Al2GaIn3Se6 (single layer): the biaxial strain in its plane that gives a wanted film height

Question: which biaxial strain in its plane gives Al2GaIn3Se6 (single layer) a film height of 5.06 Å, to within 0.01 Å? Runs with UPET 0.3.1 at the PET-MAD-S 1.6+D3(BJ) level settle it. The possible settings are 0, +0.75, +1.5 and +2.25 %, and no others.

A first calculation at 0 % yields 5.09 Å.
With the first run at an extreme setting and its value too high, the search can only continue to one side. +1.5 % gives 5.03 Å.
A straight line through the last two runs reaches the target near +0.75 %. The nearest available setting, +0.75 %, gives 5.06 Å.
The result is within tolerance, which ends the search after three runs.